**Finding a suitable Debye temperature among crystals that contain platinum**

We have 15 crystals that contain platinum and want one with a Debye temperature of 287.71 K, within 8.00 K. The Debye temperature is calculated for one candidate at a time, with PET-MAD-S 1.6 using UPET. For each candidate, the volume per atom is known from earlier calculations:

| candidate | structure | volume per atom (Å³) |
|---|---|---|
| PdPt3Si2Ge2 | Pm | 15.731 |
| PtIrMo6 | P-4m2 | 15.403 |
| Hg3PtTeSe3 | P4/mmm | 23.329 |
| PtPb2 | fluorite | 25.835 |
| AuPtSn8 | C222 | 24.831 |
| SrCaPt10 | P6/mmm | 18.395 |
| LaPt2 | cubic Laves | 20.027 |
| PdPtBr8 | Imm2 | 27.491 |
| InAuPtSn | P3m1 | 21.476 |
| GaPt6SiGe | P-6 | 15.088 |
| Al3CuPt | P3m1 | 15.385 |
| Pt4Te3SeS4 | R3m | 24.342 |
| PdPtSi2 | Cc | 14.912 |
| Pd3PtGe4 | Pm | 16.261 |
| Sr2LiPt | R3m | 32.912 |

For crystals that contain platinum, a larger volume per atom has mostly gone together with a lower Debye temperature in earlier results. We use this to decide which candidate to try.

The search starts with PtIrMo6, which gives 328.57 K.

This is too high, so a crystal with a larger volume per atom comes next: SrCaPt10, with 18.395 Å³. It gives 276.24 K.

A straight line through the last two results puts the target at a volume per atom of about 17.739 Å³. Of the remaining candidates, Pd3PtGe4 comes nearest, with 16.261 Å³, and gives 292.26 K.

That is close enough to 287.71 K, and the search ends with this crystal.